### Finding the pressure at which ScInN2 (R-3m) reaches a target volume per atom

At which pressure does the volume per atom of ScInN2 (R-3m) reach 11.845 Å³, within 0.020 Å³? This section answers the question with rev-vdW-DF2 calculations in VASP 6.6.1. Calculations are available only at 0, 2, 4 and 6 GPa.

Beginning at 0 GPa, the calculation returns 12.085 Å³. So far the value is too high. It is known that pressure lowers the volume per atom. The next run accordingly used 2 GPa and obtained 11.959 Å³.

From a linear estimate through the last two points, the target lies at about 3.8 GPa. The next run therefore uses 4 GPa and gives 11.840 Å³. The value falls within the tolerance, which ends the search after three runs.